Tuning the formation energy of YAlN2 (P3m1) by share of Al replaced by In

At which share of Al replaced by In does the formation energy of YAlN2 (P3m1) come to -0.971 eV/atom? The tolerance is 0.030 eV/atom. Runs are done with PBEsol in VASP. Calculations can be done for 0, 33.3, 66.7 and 100 % and for no other settings.

The search starts at 100 %, which gives -0.817 eV/atom. Run one was at an extreme setting. The value was above the target. Only one direction is left to search. 66.7 % was tried next. Result: -0.978 eV/atom. This is within the tolerance. The search ends here. By interpolation, the setting for exactly -0.971 eV/atom is about 68.1 %.